We want to know the biaxial strain in the (0001) plane at which MoS2 (P6_3/mmc) has a band gap of 0.72 eV, to within 0.01 eV. The runs below were done with LDA in PySCF. The crystal structures were relaxed beforehand with a different method, PBE+D3(BJ). Keep in mind that runs exist for -1, 0, +1 and +2 % only.

Starting at +2 %, we obtain 0.66 eV. The first run was made at an extreme setting, and the result was below the target. Only one side of the range is left to try. With 0 % the value is 0.74 eV. The runs at 0 % and +2 % fall on either side of the target. A run at +1 %, in between, gives 0.72 eV. The result lies within the tolerance, and no further runs are needed.